# Search across crystals of space group I4/mmm for a given density

The aim is to find, among 10 crystals of space group I4/mmm, one with a density of 7.9 g/cm³ within 0.4 g/cm³. Candidates are calculated one by one using PET-OMat-S in UPET.

Below, the candidates are listed together with their mean atomic mass, which is known beforehand.

```json
[
  {"candidate": "Hf2Cd", "mean atomic mass (u)": 156.5},
  {"candidate": "TiBe12", "mean atomic mass (u)": 12.0},
  {"candidate": "MnFe2Pt5", "mean atomic mass (u)": 142.8},
  {"candidate": "SrVSb2", "mean atomic mass (u)": 95.5},
  {"candidate": "LaRh2B2C", "mean atomic mass (u)": 63.1},
  {"candidate": "V3Cu2", "mean atomic mass (u)": 56.0},
  {"candidate": "PtRu4", "mean atomic mass (u)": 119.9},
  {"candidate": "Cs2NaBiI6", "mean atomic mass (u)": 125.9},
  {"candidate": "Al4Co2CuRu", "mean atomic mass (u)": 48.8},
  {"candidate": "TiW2", "mean atomic mass (u)": 138.5}
]
```

Among crystals of space group I4/mmm, a higher mean atomic mass has mostly gone with a higher density in earlier results. The search uses this to decide which candidate to try. The search starts with Hf2Cd. Its density comes out at 11.8 g/cm³. As the value exceeds the target, a crystal with a lower mean atomic mass is chosen next. This is PtRu4, at 119.9 u, and the result is 14.0 g/cm³. The result for PtRu4 moved away from the target, contrary to the rule of thumb, so the mean atomic mass does not determine the outcome on its own. The search continues. Since the value is too high, V3Cu2 is tried next because of its lower mean atomic mass of 56.0 u. Its result is 7.2 g/cm³. A straight line through the last two results puts the target at a mean atomic mass of about 62.6 u. Of the remaining candidates, LaRh2B2C comes closest (63.1 u), and it gives 8.0 g/cm³. This crystal meets the target of 7.9 g/cm³, which concludes the search after four runs.